## A search among crystals of three elements for a target estimated Vickers hardness

Which of 8 crystals of three elements has an estimated Vickers hardness of 25.78 GPa, within a tolerance of 0.80 GPa? To answer this, the estimated Vickers hardness of individual candidates is calculated in turn with LDA in the unnamed plane-wave code.

For each candidate, the volume per atom has been determined in previous calculations, as summarised in the table below.

| candidate | volume per atom (Å³) |
|---|---|
| Al4PN3 (P-43m) | 12.322 |
| Ga4PN3 (P-43m) | 12.963 |
| Si2Sn3C (I-4m2) | 22.423 |
| Al2AsP (P3m1) | 21.145 |
| In4SbP3 (P-43m) | 26.773 |
| B2PN (Cm) | 8.431 |
| In4SbAs3 (P-43m) | 28.860 |
| Al2AsP (R3m) | 21.142 |

Earlier results for crystals of three elements show that those with a larger volume per atom mostly have a lower estimated Vickers hardness. This tendency guides the choice of candidates here. For In4SbP3, the first crystal considered, the estimated Vickers hardness comes out as 4.41 GPa. The result is below the target, which points to a crystal with a smaller volume per atom. For B2PN, with a volume per atom of 8.431 Å³, the value obtained is 31.31 GPa. The straight line defined by the last two results reaches the target at a volume per atom of approximately 12.202 Å³. The next calculation is therefore made for Al4PN3, whose volume per atom of 12.322 Å³ is closest, and gives 12.97 GPa. The search ends here without success. On the basis of the results so far and the rule that directed the search, the wanted crystal would have a volume per atom between 8.431 Å³ and 12.322 Å³. Among the candidates not yet tried, none lies in this interval. The closest value reached was B2PN's, 31.31 GPa.